# Search over share of Pd replaced by Au for a prescribed density of PdPt4 (R-3m)

To identify the share of Pd replaced by Au giving a density of 19.88 g/cm³ (tolerance 0.09 g/cm³) for PdPt4 (R-3m), we performed EAM calculations in LAMMPS at several settings. Runs are available at 0, 33.3, 66.7 and 100 % and at no other settings.

At 0 %, the calculated value is 19.72 g/cm³. An undershoot at the very first run, which used the outermost setting, leaves a single direction open. Moving one step in that direction, to 33.3 %, gives 20.16 g/cm³. Neither 0 % nor 33.3 %, which are neighbours among the available settings, gives a result within the tolerance, although the target of 19.88 g/cm³ lies between the two. The closer is 0 %, at 19.72 g/cm³. A straight-line estimate between the two results places the target at approximately 12 %.